# Selecting from bismuth-doped crystals by change in volume per atom

There are 10 candidates, all of them bismuth-doped crystals. We want one with a change in volume per atom of 7.2 %, accurate to 0.1 %. The calculations use PBEsol, run in VASP 6.6.1. Earlier calculations give the distance to the site's neighbours of each candidate. The table below lists these values.

```
candidate   crystal structure                                                              defect  mean distance to neighbours (Å)
TiVO4                 P-42_1m                                          Bi-doped, cell of 24 atoms                           2.2369
Ca2Au2Pb               P4/mbm                                          Bi-doped, cell of 30 atoms                           3.4845
Cd2HgTe2Se               P3m1                                          Bi-doped, cell of 24 atoms                           2.8262
ZnGeN2                    R3m                                          Bi-doped, cell of 28 atoms                           2.3054
Cd2SeS                    R3m  Bi-doped, −3% biaxial strain in the (0001) plane, cell of 28 atoms                           2.7850
Mg2SiSnN4                 I-4                                          Bi-doped, cell of 32 atoms                           2.3664
Al2CuAgTe4                I-4                                          Bi-doped, cell of 32 atoms                           2.7028
Zr3Tl                   Pm-3n                                          Bi-doped, cell of 32 atoms                           3.1329
Si5GeSn2                  R3m                                          Bi-doped, cell of 32 atoms                           2.7111
Pb4TeSe3                Pm-3m                                          Bi-doped, cell of 32 atoms                           3.0396
```

Earlier results for bismuth-doped crystals show a trend. Those with a larger distance to the site's neighbours mostly have a smaller change in volume per atom. We use this to guide the choice. Step 1: calculate Bi-doped Cd2SeS. The result is 2.5 %. Too low. Next comes Bi-doped TiVO4, with a smaller distance to the site's neighbours of 2.2369 Å. It yields 7.2 %. The value matches the target within the tolerance. This crystal is the one sought, found after two runs.